To find the biaxial strain in the (001) plane at which the volume per atom of Cu3Ag (C2/m) is 13.276 Å³, within 0.010 Å³, I ran a series of calculations with EAM in LAMMPS. The settings open to us are -1.2, 0, +1.2 and +2.4 %, and no other values can be run.

I started at +1.2 % and got 13.467 Å³.

The value so far was too high, and since stretching a crystal usually gives it more volume, the next setting had to lie on the side that corrects this. I chose −1.2 %, which gave 13.275 Å³.

Since this lies within the tolerance, the search was complete after two runs.